# Which of the crystals that contain antimony has the elastic constant C12 I need

Among 11 crystals that contain antimony, I wanted one with an elastic constant C12 of 116.09 GPa, to within 1.00 GPa. The elastic constant C12 was calculated with LDA in CP2K 2026.2 for one candidate at a time. The table below gives the volume per atom of each candidate, taken from earlier calculations.

| candidate | volume per atom (Å³) |
|---|---|
| Al4Bi2SbAs (P-42m) | 27.875 |
| GaIn2Sb3 (P3m1) | 31.777 |
| Ga2InSbN4 (P-42m) | 13.881 |
| Ga4SbAsP2 (P-42m) | 22.210 |
| AlIn2Sb3 (P3m1) | 31.870 |
| Ga2SbAs (P-4m2) | 24.967 |
| Al3Sb2As (P3m1) | 26.319 |
| GaInSbAs (P3m1) | 27.711 |
| Al4SbAsP2 (P-42m) | 22.499 |
| In4SbAsP2 (P-42m) | 27.668 |
| NiSnSb (half-Heusler) | 20.046 |

In earlier results for crystals that contain antimony, the elastic constant C12 is mostly lower when the volume per atom is larger. This trend guides the choice.

1. The first candidate is Al4SbAsP2, and its elastic constant C12 comes out as 55.63 GPa.
2. That is too low, so next is a crystal with a smaller volume per atom: Ga2InSbN4, with 13.881 Å³. It gives 116.54 GPa.

The result for Ga2InSbN4 is 116.54 GPa, close enough to 116.09 GPa. Done after two runs.